Which of the crystals that contain oxygen has the wanted band gap

Among 13 crystals that contain oxygen, the question is which has a band gap of 2.2 eV, within 0.2 eV. To answer it, candidates are calculated in turn with LDA in GPAW with local orbitals. Before these calculations, the structures had been relaxed with another method, r2SCAN+D3(BJ).

The table below lists each candidate with its mean atomic mass, which is known in advance.

| candidate | structure | mean atomic mass (u) |
|---|---|---|
| CdSn5O6 | Pm | 66.8 |
| RuO4 | C2/c | 33.0 |
| FeC5O5 | C2/c | 17.8 |
| CuSn5O6 | Pm | 62.8 |
| H2SO4 | P2_12_12_1 | 14.0 |
| TeH2O3 | P1 | 29.6 |
| MgSn5O6 | Pm | 59.5 |
| H2O | P4_2nm | 6.0 |
| H2SeO4 | P2_12_12_1 | 20.7 |
| H4C9N2O | C2/m | 9.8 |
| MgH2O2 | P-3m1 | 11.7 |
| Hg2TeO3 | Pma2 | 96.1 |
| H3C8N2O2 | P2_1 | 10.6 |

Earlier data on crystals that contain oxygen show a tendency that helps here. Those with a higher mean atomic mass mostly have a smaller band gap, and the next candidate is chosen accordingly. The first candidate is H2SO4, with a band gap of 6.3 eV. That is too high, so the next candidate has a higher mean atomic mass: CdSn5O6, with 66.8 u. It gives 0.0 eV. The result falls short, and the next choice is RuO4, whose mean atomic mass of 33.0 u is lower. It yields 2.1 eV. That is within the tolerance of the target, and this crystal is the one we wanted.